This brief looks for the pressure at which CaMg3H8 (Immm) has a volume per atom of 10.073 Å³, to within 0.060 Å³. The calculations use PBEsol and are run with VASP. For reference, the available settings are 0, 1.5, 3, 4.5 and 6 GPa, and no others.

At 0 GPa, the first calculation yields 11.227 Å³. A value that is too high calls for a change of setting, and pressure lowers the volume per atom. The next choice is 3 GPa, with a result of 10.574 Å³. From the last two runs, a linear estimate gives roughly 5.3 GPa. The next run is at 6 GPa, the nearest available setting, with a result of 10.057 Å³. This meets the target: at 6 GPa, the value is 10.057 Å³, after three runs in all.

All runs described so far appear in the following table, in the order they were carried out.

```
pressure (GPa)  volume per atom (Å³)
0                             11.227
3                             10.574
6                             10.057
```